**Worked example: choosing from crystals of space group R-3m by formation energy**

Here we search 11 crystals of space group R-3m for a formation energy of −2.602 eV/atom, allowing 0.090 eV/atom either way. Every calculation is an LDA run in SIESTA 5.4.2, made for one candidate before moving on. From earlier calculations, the mean nearest-neighbour distance of each candidate is already known, as listed below.

| candidate | mean nearest-neighbour distance (Å) |
|---|---|
| Mg2ZnCdO4 | 2.13 |
| LiAu3O2 | 1.89 |
| Bi2TeSe2 | 2.95 |
| Zr3TiN4 | 2.22 |
| ScAgO2 | 2.05 |
| PbBi6S10 | 2.80 |
| PbSnS2 | 2.89 |
| SrPbSe2 | 3.06 |
| Bi8Te9 | 3.09 |
| AlAuI4 | 2.88 |
| ScHfN2 | 2.22 |

For crystals of space group R-3m, earlier results indicate that the formation energy is mostly higher where the mean nearest-neighbour distance is larger. We let this steer the search.

1. We begin with Bi8Te9, and its formation energy is found to be −0.201 eV/atom.
2. The result is above the target. The next candidate should have a smaller mean nearest-neighbour distance, and ScAgO2, at 2.05 Å, gives −2.637 eV/atom.

ScAgO2 meets the target with −2.637 eV/atom, after two runs.